### Screening crystals of two elements by density

This section searches 12 crystals of two elements for a density of 9.248 g/cm³ within 0.300 g/cm³. Each candidate is calculated in turn with PBE in the unnamed plane-wave code. We start from the known mean atomic mass of the candidates, listed below.

| candidate | mean atomic mass (u) |
|---|---|
| WS (Cmcm) | 108.0 |
| Ru3B5 (P-6m2) | 44.7 |
| Os2Re (P6/mmm) | 188.9 |
| Sr3Cl4 (Pm-3m) | 57.8 |
| RuSi6 (P-3m1) | 38.5 |
| BeTe2 (P3m1) | 88.1 |
| Co3O (Cu3Au type) | 48.2 |
| Sb2As3 (R-3m) | 93.7 |
| Na2I (P6/mmm) | 57.6 |
| Mg4Se (P6/mmm) | 35.2 |
| Ca3As (P6/mmm) | 48.8 |
| Al2O3 (Pmm2) | 20.4 |

For crystals of two elements, earlier results link a higher mean atomic mass to a mostly higher density, and the search relies on this link.

We calculate Sr3Cl4 first and obtain 3.156 g/cm³. Since the result is too low, the next candidate has a higher mean atomic mass. We choose WS (108.0 u) and obtain 9.053 g/cm³. The value lies within the tolerance, so this is the crystal in question and no further candidates need checking.